### Which of the crystals of four elements has the wanted effective hole mass

The task is to find, among 9 crystals of four elements, one with an effective hole mass of 0.269 mₑ, to within 0.050 mₑ. Each candidate is calculated separately with r2SCAN in VASP 6.6.1. The table below lists the minimum direct gap of each candidate, taken from earlier calculations.

| candidate | minimum direct gap (eV) |
|---|---|
| SnPb2Se2S (I4mm) | 0.310 |
| Ba2CuAg3O4 (C2/m) | 1.982 |
| Al2Ga2InSb5 (Cm) | 0.826 |
| AlGa2In3Sb6 (Cm) | 0.299 |
| Ca3HfTiO7 (I4mm) | 2.559 |
| TiGeN2O (Cm) | 2.473 |
| CsCdP3O6 (R3) | 3.835 |
| Zn2CdHg2S5 (Imm2) | 0.994 |
| Cs2KSbI6 (Fm-3m) | 2.633 |

For crystals of four elements, previous results suggest a simple guide: where the minimum direct gap is larger, the effective hole mass is mostly larger as well. The candidates are picked with this in mind. The first candidate is CsCdP3O6, with an effective hole mass of 1.110 mₑ. That is too high, so the next candidate has a smaller minimum direct gap: Ca3HfTiO7, with 2.559 eV. It gives 1.355 mₑ. This is a step in the wrong direction. For Ca3HfTiO7 the minimum direct gap did not predict the result well, which shows that other factors matter too. The search goes on. Since the result lies above the target, we turn to a crystal with a smaller minimum direct gap. This is Zn2CdHg2S5, at 0.994 eV, and it gives 0.317 mₑ. That is within the tolerance of the target, and this crystal is the one we wanted.